### Crystals of three elements with a prescribed Debye temperature

Which of 14 crystals of three elements has a Debye temperature of 232 K, within 20 K? Candidates are calculated one after another with SevenNet-l3i5 in SevenNet. From earlier calculations, the mean nearest-neighbour distance of every candidate is already known:

| candidate | structure | mean nearest-neighbour distance (Å) |
|---|---|---|
| CdBiO3 | R3 | 2.216 |
| Al2GaF9 | P4/mmm | 1.834 |
| In2CuSn2 | C2/c | 2.785 |
| Zn4SiS6 | Cc | 2.264 |
| HfSnO3 | Pnma | 2.143 |
| MnFePt6 | Fm-3m | 2.773 |
| W2MoC3 | Cm | 2.197 |
| La9Pd2Pt4 | P1 | 2.989 |
| ZnCuS2 | P3m1 | 2.297 |
| Ru2SiAs | Heusler | 2.598 |
| NiPd5Ge3 | Amm2 | 2.479 |
| BaYO3 | Imma | 2.350 |
| HfNbN2 | P-6m2 | 2.245 |
| Zr2CuPt | P4/mmm | 2.851 |

For crystals of three elements, earlier results show that the Debye temperature is mostly lower where the mean nearest-neighbour distance is larger. This rule guides which candidate comes next.

The search opens with HfNbN2, whose Debye temperature comes out as 510 K. Too high a value calls for a larger mean nearest-neighbour distance. The candidate In2CuSn2, with 2.785 Å, is calculated next and gives 123 K. A straight line through the last two results puts the target at a mean nearest-neighbour distance of about 2.633 Å. Of the remaining candidates, Ru2SiAs comes nearest (2.598 Å) and gives 191 K. On a straight line through the previous two results, the target falls at a mean nearest-neighbour distance of about 2.485 Å. Next is NiPd5Ge3 (2.479 Å), giving 235 K. That value meets the target of 232 K, so this crystal is the one looked for.